# Candidate search for a given effective electron mass among crystals that contain oxygen

Search among 10 crystals that contain oxygen for an effective electron mass of 1.28 mₑ, within 0.07 mₑ. Method: PBEsol in Quantum ESPRESSO, one candidate per run.

Earlier calculations give the following values of minimum direct gap for the candidates.

| candidate | minimum direct gap (eV) |
|---|---|
| SiPbO3 (Amm2) | 1.34 |
| SiGe2SnO8 (Imm2) | 1.71 |
| YAlIn2O6 (R3) | 2.47 |
| Ba2H3NO6 (P-62m) | 2.62 |
| SrSc2ZrO6 (P2_1/c) | 3.05 |
| BPO4 (P1) | 5.56 |
| Mg2HgO3 (P-3m1) | 1.04 |
| LiTa2AgO6 (R3) | 2.22 |
| Ca3V2O8 (C2/m) | 3.57 |
| YTaO4 (P2_1) | 3.32 |

Earlier results for crystals that contain oxygen show that those with a larger minimum direct gap mostly have a larger effective electron mass. This guides the choice of candidates. Starting with Mg2HgO3, the calculation gives 0.21 mₑ. The value is too low. YAlIn2O6, with a larger minimum direct gap of 2.47 eV, comes next and gives 0.30 mₑ. That is too low. Next comes a crystal with a larger minimum direct gap: Ca3V2O8, at 3.57 eV. It gives 1.92 mₑ. By a linear estimate from the last two results, the target lies at about 3.14 eV in minimum direct gap. Next is SrSc2ZrO6 (3.05 eV): 1.25 mₑ. This crystal is the one sought. Search complete.